The question addressed here is at which pressure the lattice parameter c of CsCrP2Se7 (C2) reaches 6.8992 Å, within 0.0300 Å, and it is answered by PBE calculations in VASP 6.6.1. Calculations are available only at 0, 0.5, 1, 1.5 and 2 GPa, so the answer can be given only in terms of these settings.

The first run, at 0 GPa, gives 7.4407 Å.
The value obtained so far is too high, and since pressure usually shortens the lattice parameters, the next run was placed at 1 GPa, which gave 7.0123 Å.
Since the step moved towards the target but did not reach it, the next run goes further in the same direction, to 1.5 GPa, and returns 6.8861 Å.
This lies within the tolerance of the target, and the search therefore ends here.
If one interpolates between the runs, exactly 6.8992 Å is expected at about 1.448 GPa.